Here we have 12 sheets that contain antimony. We want one whose effective hole mass is 1.01 mₑ, give or take 0.04 mₑ. The runs use r2SCAN+D3(BJ) in VASP 6.6.1, one candidate at a time. The minimum direct gap of every candidate is known from earlier calculations. Here they are.

```
candidate             form  minimum direct gap (eV)
Bi2Sb2Te5S    single layer                    1.162
BiSb3Te6      single layer                    1.070
Sb4Te4SeS         2 layers                    0.474
GaSb3Te2SeS3  single layer                    0.745
Bi3SbTe6      single layer                    1.320
BiSb3Te4Se2       2 layers                    0.662
AgSbP2Se6         2 layers                    1.696
BiSb3Te5Se        2 layers                    0.599
InSbS         single layer                    2.166
Ge3Sb2O9          2 layers                    4.213
SbPO4             2 layers                    4.774
Sb4Te5Se          3 layers                    0.440
```

For sheets that contain antimony, earlier results link minimum direct gap and effective hole mass. Where the minimum direct gap is larger, the effective hole mass is mostly larger too. This helps us pick candidates. First we calculate SbPO4. Its effective hole mass is 1.59 mₑ. The result is too high. A crystal with a smaller minimum direct gap should help. We choose InSbS, at 2.166 eV, and get 1.06 mₑ. Linear estimate puts the minimum direct gap at about 1.920 eV, so AgSbP2Se6 (1.696 eV) is next. It gives 1.02 mₑ. This is the crystal we want. It took three runs to find it.